Looking for the right band gap among crystals with the wurtzite structure

Goal: find, among 11 crystals with the wurtzite structure, a crystal with a band gap of 2.38 eV, within 0.20 eV. We run revTPSS in VASP on one candidate at a time. The structures themselves were relaxed beforehand with PBEsol.

What we do know up front is the mean atomic mass of every candidate:

| candidate | mean atomic mass (u) |
|---|---|
| ZnS | 48.72 |
| AlAs | 50.95 |
| AgI | 117.39 |
| BeO | 12.51 |
| InAs | 94.87 |
| InP | 72.90 |
| BN | 12.41 |
| CuI | 95.22 |
| SiSn | 73.40 |
| GeC | 42.32 |
| SnC | 65.36 |

Here's a helpful pattern: among crystals with the wurtzite structure, the mean atomic mass and the band gap tend to move in opposite directions. A higher mean atomic mass mostly means a smaller band gap.

1. Our first calculation is for AlAs, and it gives 1.81 eV.
2. Too low. Next is GeC, whose mean atomic mass is lower at 42.32 u, and it gives 2.25 eV.

This one meets the target of 2.38 eV within the tolerance, which makes it the crystal we were after.